Target: a longitudinal speed of sound of 3.629 km/s within 0.200 km/s. Candidates: 9 crystals of space group R3m. Calculations: PET-OMat-S, UPET, one at a time.

Candidates and their known mean atomic mass:

| candidate | mean atomic mass (u) |
|---|---|
| Mg2Zn5CdTe8 | 94 |
| YScAl2N4 | 30 |
| HfSiC2 | 58 |
| TiSiC2 | 25 |
| Ga3InBSb5 | 94 |
| ZnTe | 96 |
| Ga4InP5 | 55 |
| NaTiNCl | 30 |
| MnCdAsCl | 69 |

Earlier results for crystals of space group R3m show that those with a higher mean atomic mass mostly have a lower longitudinal speed of sound. This guides the choice among the candidates. Run 1, YScAl2N4: 8.767 km/s. Too high, so a crystal with a higher mean atomic mass is next: ZnTe, with mean atomic mass 96 u. It gives 3.537 km/s. This meets the target of 3.629 km/s, so the search ends with this crystal.